We look for a crystal with a maximum zone-centre phonon frequency without LO shift of 544 cm⁻¹, give or take 20 cm⁻¹, among 13 crystals of three elements. Each candidate is calculated in turn with PBEsol in Quantum ESPRESSO.

The mean atomic mass is known beforehand for all candidates and is given in the following table.

| candidate | structure | mean atomic mass (u) |
|---|---|---|
| SrZn2As2 | P-3m1 | 73.64 |
| ZnCdSe2 | P-4m2 | 83.93 |
| KCu4S3 | P4/mmm | 48.68 |
| KHgS | C2/m | 90.58 |
| HfGeO4 | P6_3mc | 52.52 |
| MgZnO2 | P-6m2 | 30.42 |
| Ru4Si3Ge | R3 | 70.15 |
| TiTaCu2 | Pmmm | 88.98 |
| Zr4As4C | I4/mmm | 75.18 |
| SrHgO2 | R-3m | 80.05 |
| ScPd2Sn | Heusler | 94.13 |
| HfInPd2 | Heusler | 126.54 |
| Mg2SeS | R3m | 39.91 |

In crystals of three elements, as earlier results show, the maximum zone-centre phonon frequency without LO shift mostly decreases as the mean atomic mass becomes higher. This served as our guide in the search.

1. First we calculate TiTaCu2 and obtain 273 cm⁻¹.
2. To bring the value up, we take HfGeO4, which has a lower mean atomic mass (52.52 u). This gives 1015 cm⁻¹.
3. A straight-line estimate through the latest two results gives a mean atomic mass of about 75.66 u. Of the candidates not yet calculated, Zr4As4C lies nearest, at 75.18 u, and yields 371 cm⁻¹.
4. A linear estimate from the last two results gives a mean atomic mass of about 69.09 u. The closest remaining candidate is Ru4Si3Ge, at 70.15 u. It gives 436 cm⁻¹.

After four runs, the search ends without a match. The results so far and the rule that guided the search both point to a wanted crystal with a mean atomic mass between 52.52 u and 70.15 u, but none of the candidates not yet tried falls in that range. The closest result was that of Ru4Si3Ge, at 436 cm⁻¹.